Question: at which biaxial strain in the (001) plane does the density of FeO (rock salt) reach 6.467 g/cm³, within 0.010 g/cm³? We answer this with LDA calculations in VASP 6.6.1. Runs are only possible at -2, -1, 0, +1 and +2 %.

Starting point: 0 %. This gives 6.552 g/cm³. The search stands at a value that is too high. It is known that stretching a crystal usually lowers its density. Following that, the next setting is +2 %. It gives 6.441 g/cm³.

The target lies between the results at 0 % and +2 %. So the next run is at +1 %, between them. It gives 6.502 g/cm³. None of the available settings hits the target of 6.467 g/cm³. It sits between the results for the adjacent settings +1 % and +2 %. Both are outside the tolerance. Of the two, +2 % is closer, with 6.441 g/cm³. Linear interpolation reaches the target at about +1.6 %.